The question is at which biaxial strain in the (010) plane the density of Ag3Au2PdSn2 (Pm) reaches 11.567 g/cm³, within 0.009 g/cm³. Calculations with PET-OMat-S in UPET 0.3.1 answer it. Runs could be performed at -0.5, 0, +0.5 and +1 % and at no other settings.

At -0.5 %, the first run yields 11.691 g/cm³. It is known that stretching a crystal usually lowers its density. As the current value is too high, the next run uses +0.5 % and gives 11.597 g/cm³. By a linear estimate from the last two runs, the target lies at about +0.82 %. The nearest setting, +1 %, yields 11.550 g/cm³. Neither +0.5 % nor +1 %, adjacent among the available settings, gives a result within the tolerance, although the target of 11.567 g/cm³ lies between them. The better of the two is +1 %, with 11.550 g/cm³. A straight line through both results meets the target at roughly +0.82 %.

The runs described above are listed below in the order in which they were made.

```
strain (%)  density (g/cm³)
-0.5                 11.691
0.5                  11.597
1                    11.550
```